Which biaxial strain in the (11-20) plane yields the wanted density for K2TaNbO6 (R3m)

The density of K2TaNbO6 (R3m) should come to 6.149 g/cm³, within 0.020 g/cm³. The biaxial strain in the (11-20) plane that achieves this is sought with LDA in SIESTA. Runs are possible only at -4.5, -3, -1.5 and 0 %.

Run one: 0 %, giving 6.019 g/cm³. Current value: too low. It is known that stretching a crystal usually lowers its density. Accordingly, −1.5 % comes next and gives 6.141 g/cm³. Close enough to 6.149 g/cm³. The search stops after two runs.